## Searching crystals that contain magnesium for a wanted minimum direct gap

We search 12 crystals that contain magnesium for a minimum direct gap of 3.06 eV, within 0.20 eV, calculating one candidate after another with PBEsol as implemented in GPAW. From earlier calculations, we have the following values of mean nearest-neighbour distance for the candidates.

\begin{tabular}{lrr}
\hline
candidate & structure & mean nearest-neighbour distance (Å) \\
\hline
MgHgSe2 & P-4m2 & 2.594 \\
CaMgSi2O6 & R-3 & 1.862 \\
Mg3Sb2 & Pn-3m & 2.854 \\
MgHfTiO5 & C2/m & 1.946 \\
MgZn2O3 & I-4m2 & 1.972 \\
Mg3ZnCd4Te8 & I-4m2 & 2.739 \\
MgZnO2 & P4/mmm & 2.119 \\
BaCaMg4As4 & P2/m & 2.756 \\
MgH2 & rutile & 1.923 \\
Mg3SeS2 & I4/mmm & 2.580 \\
Mg2Hg3Te5 & Imm2 & 2.795 \\
Mg4IBr7 & Cm & 2.651 \\
\hline
\end{tabular}

Among crystals that contain magnesium, earlier results indicate that the mean nearest-neighbour distance and the minimum direct gap tend to move in opposite directions. This is used to guide the choice. Starting with Mg3Sb2, the calculation gives 0.47 eV. The value falls short, so we move to MgZnO2, with a smaller mean nearest-neighbour distance of 2.119 Å, and obtain 2.85 eV. From a linear estimate based on the last two results, the target lies at a mean nearest-neighbour distance of about 2.054 Å. Among those left, MgZn2O3 is nearest (1.972 Å) and gives 1.38 eV. Contrary to expectation, MgZn2O3 takes us further from the target. The mean nearest-neighbour distance is evidently not the whole story, and the search continues. Since the result is below the target, the next candidate should have a smaller mean nearest-neighbour distance. We pick MgH2 (1.923 Å), which gives 4.41 eV. With the result above the target, we try MgHfTiO5, whose mean nearest-neighbour distance of 1.946 Å is larger. Its result is 2.98 eV. This crystal fits the target of 3.06 eV, which ends the search.